I looked for the strain along [0001] under uniaxial stress at which the mean nearest-neighbour distance of TiNbAlC (P-3m1) reaches 2.3272 Å, within 0.0009 Å, by calculating it with PET-OMAD-S in UPET. Only 0, +1.2, +2.4 and +3.6 % can be used as settings.

At 0 %, the first calculation yields 2.3140 Å.

At this point the result was too low. It is known that stretching a crystal usually moves its atoms apart, so the next run used +2.4 % and gave 2.3267 Å. The value is within the tolerance, so the search was complete after two runs.